This section traces a search for the share of Mg replaced by Zn at which the band gap of Mg2SiGeN4 (Pc) equals 4.185 eV, within 0.020 eV, based on HSE06@PBE calculations performed in GPAW. Before these calculations, the crystal structures had been relaxed with PBE. No settings other than 0, 25, 50, 75 and 100 % were considered in the runs.

The search opens with a run at 25 %, which gives 4.333 eV. Being above the target, this result calls for a second run to fix the direction. At 50 %, the value is 4.184 eV. With the result now inside the tolerance, the search ends. It required two runs in all. To reach exactly 4.185 eV, an interpolation between the runs suggests a setting of about 49.8 %.